Calculations with r2SCAN in VASP are used to find the biaxial strain in the (100) plane that brings the strain normal to the plane of HfNbC2 (P4/mmm) to 0.5 %, within 0.1 %. Calculations are available only at the following settings: -1.6, -0.8, +0.8 and +1.6 %.

The search begins at -1.6 %, with a result of 0.9 %. It is known that a crystal that is stretched in a plane usually gets thinner across it. As the value is too high, the search moves to -0.8 % and obtains 0.4 %. That meets the target: at -0.8 % the value is 0.4 %, after two runs.